**Ge (P6_3/mmc): search over share of Ge replaced by C for a target mean nearest-neighbour distance**

Calculations with LDA in VASP 6.6.1 were used to find the share of Ge replaced by C that brought the mean nearest-neighbour distance of Ge (P6_3/mmc) to 1.5839 Å, within 0.0300 Å. Only the settings 0, 25, 62.5, 87.5 and 100 % were available for runs.

The series began at 0 %, with a result of 2.4439 Å.
The first run had used a setting at one end of the range, and its result was too high. Only settings on one side were left, so 62.5 % came next. It gave 1.7659 Å.
Fitting a straight line to the last two runs gave about 79 %. The closest setting on hand, 87.5 %, was run next and gave 1.5912 Å.
This result was close enough to the target of 1.5839 Å, within the tolerance, and the search was finished.